### Screening films with (10-10) faces by electron affinity

Here the target is an electron affinity of 3.650 eV, within 0.020 eV. There are 9 films with (10-10) faces to choose from. We work through them one at a time with HSE03 in VASP 6.6.1. The geometries come from an earlier relaxation with PBEsol. The table shows the band gap for every candidate, taken from earlier calculations.

| candidate | crystal structure | film | band gap (eV) |
|---|---|---|---|
| AlGaInAs3(10-10) | – | 7 Å, As at the surface | 1.44 |
| InAs(10-10) | wurtzite | 14.9 Å | 0.92 |
| AlAs(10-10) | wurtzite | 10.4 Å | 2.03 |
| CdTe(10-10) | wurtzite | 15.9 Å | 1.78 |
| MgO(10-10) | wurtzite | 11.4 Å | 4.09 |
| Al2Ga2In2Sb3As3(10-10) | – | 7 Å, Sb at the surface | 0.62 |
| CuH(10-10) | wurtzite | 12.2 Å | 1.21 |
| HgTe(10-10) | wurtzite | 16.0 Å | 0.62 |
| Al2Ga2In2As3P3(10-10) | – | 7 Å, P at the surface | 1.76 |

We use a rule from earlier results for films with (10-10) faces. A larger band gap usually comes with a smaller electron affinity. This guides the choice.

1. First up is HgTe(10-10), with a result of 4.497 eV.
2. The result is above the target. We move to AlAs(10-10), with a larger band gap of 2.03 eV. Its result is 3.660 eV.

This crystal meets the target of 3.650 eV. The search is complete.